### Identification of a crystal with a specified maximum instantaneous d-shell moment among crystals of space group Fd-3m

This search concerns 8 crystals of space group Fd-3m, of which one with a maximum instantaneous d-shell moment within 0.03 μB of 1.20 μB is to be found. Each candidate is evaluated separately in w2dynamics with PBEsol+DMFT. These calculations start from structures relaxed with a different method, r2SCAN. DMFT describes the paramagnet at 600 K.

The maximum lasting d-shell moment of each candidate is known from earlier calculations and is listed below.

```
candidate  max. lasting moment of a d shell (μB)
NbW                                         0.05
AuPd                                        0.04
Nb                                          0.12
TiW                                         0.26
TiO2                                        0.03
Y2Ru2O7                                     1.68
VW                                          0.22
WMo                                         0.03
```

In earlier results for crystals of space group Fd-3m, the maximum lasting d-shell moment and the maximum instantaneous d-shell moment mostly rise together: a larger maximum lasting d-shell moment goes with a larger maximum instantaneous d-shell moment. This trend is used in selecting the next candidate.

The search begins with Nb, giving 1.77 μB. To bring the value down, the search moved to a smaller maximum lasting d-shell moment: TiO2, with 0.03 μB, gave 1.19 μB. The result lies within the tolerance, and the crystal is taken as the one that was looked for.